We want a crystal with a band gap of 4.45 eV, within 0.10 eV, from a list of 14 crystals that contain aluminium. Method: BLYP, program: SIESTA 5.4.2, one candidate per run.

Earlier calculations give the volume per atom for all candidates, collected in this table.

| candidate | structure | volume per atom (Å³) |
|---|---|---|
| TiMn4Al8 | I4/mmm | 14.547 |
| AlInCu2O4 | P-3m1 | 12.827 |
| Al3NiCu | P3m1 | 14.924 |
| Ti2AlCuO6 | R3 | 10.447 |
| TiAl | P4/mmm | 16.907 |
| Sc4AlInN6 | C2/m | 11.718 |
| ScAl2GaN4 | Pm | 12.293 |
| AlCuF4 | Cmmm | 13.265 |
| Sc2AlN3 | P-3m1 | 10.867 |
| Al2GaIn3Cu6O12 | P-31m | 13.066 |
| Al2BN3 | P6_3mc | 9.436 |
| TiAl2Ag | R3m | 17.772 |
| ZrAlW2C4 | C2/m | 11.296 |
| YAl2GaN4 | Pm | 13.203 |

For crystals that contain aluminium, past results show volume per atom and band gap mostly moving in opposite directions: a larger volume per atom, a smaller band gap. That steers the search. The first run is Sc2AlN3, giving 0.58 eV. That falls short. Trying a smaller volume per atom with Al2BN3 (9.436 Å³) gives 4.42 eV. This one fits 4.45 eV within the tolerance, so the search ends here after two runs.